Our aim is a strain normal to the plane of −0.668 % for SrSnO3 (Imma), within 0.100 %. The setting to vary is the biaxial strain in the (100) plane, and each run is an HSE06 calculation in VASP. Runs can be done at -2, -1, +1 and +2 %, but not at any setting in between or beyond.

At +2 %, the first result is −1.282 %. Physics helps here: a crystal that is stretched in a plane usually gets thinner across it. As the current value is too low, we move to +1 %. The result is −0.637 %. That is close enough to the target of −0.668 %, so the search ends after two runs. Interpolation between the runs places exactly −0.668 % at about +1.05 %.